We look for the biaxial strain in its plane at which GeSn2Se6 (single layer) has a minimum direct gap of 0.64 eV, within 0.01 eV. All runs use PBE in CP2K. Runs are possible only at 0, +1.5, +3 and +6 %.

At +1.5 %, the first run gives 0.81 eV. The value is too high, but a single run cannot tell which way to move. At +6 % we get 0.65 eV. This is close enough to the target, and the search ends after two runs.